The goal is a formation energy of −2.55 eV/atom, within 0.06 eV/atom, among 10 crystals of four elements. We calculate candidates one by one with MACE-MPA-0+D3(BJ) in MACE.

The following table gives the volume per atom of the candidates, taken from earlier calculations.

| candidate | structure | volume per atom (Å³) |
|---|---|---|
| MgZnCdS3 | P3m1 | 22.324 |
| LaTaGe2O8 | I-4m2 | 12.791 |
| AlIn7As2P6 | Pm | 25.754 |
| CsRbPb2Br6 | P4/mmm | 41.654 |
| ZnCdPbO4 | Pmma | 13.801 |
| AlInCdO4 | R3m | 12.434 |
| Sn4BiSb3O14 | R-3m | 13.430 |
| Zn2Ga3InO8 | Cm | 11.419 |
| LuAl2GaO6 | R3 | 9.949 |
| ScTaPb2O6 | I4/m | 13.501 |

We choose candidates using a trend from earlier results for crystals of four elements: where the volume per atom is larger, the formation energy is mostly higher.

For AlIn7As2P6, the first candidate, we get −0.22 eV/atom.

We need a lower result, so we take LuAl2GaO6, with a smaller volume per atom of 9.949 Å³. The calculation gives −3.08 eV/atom.

Fitting a straight line to the last two results gives about 12.878 Å³ for the volume per atom. The closest candidate left is LaTaGe2O8 (12.791 Å³), which yields −2.52 eV/atom.

This is the crystal we look for, and no further candidates are needed.